The task is to find, among 10 crystals of space group Pm-3m that contain tellurium, one with a density of 7.490 g/cm³ ± 0.100 g/cm³. The candidates are calculated one after another with MACE-MPA-0 in MACE 0.3.16. Known mean atomic masses of the candidates:

```
candidate  mean atomic mass (u)
Ba3GeTe4                 124.38
SnPb3Te4                 156.34
Ba3SrTe4                 126.25
Sr4Te3Se                 101.53
BaCd3Te4                 123.12
Li8Te3O                   37.86
Ge4TeS3                   64.29
Te                       127.60
Cd3PbTe4                 131.85
Na3TlTe3                  93.74
```

Among crystals of space group Pm-3m that contain tellurium, earlier results show a common trend: the higher the mean atomic mass, the higher the density, in most cases. This trend directs the search.

1. First, Na3TlTe3 is calculated, with a density of 4.259 g/cm³.
2. A candidate with a higher mean atomic mass should bring the value up. The next one is SnPb3Te4, whose mean atomic mass is 156.34 u, and it gives 7.470 g/cm³.

Since this value is within the tolerance of the target, the crystal is the one sought, found after two runs.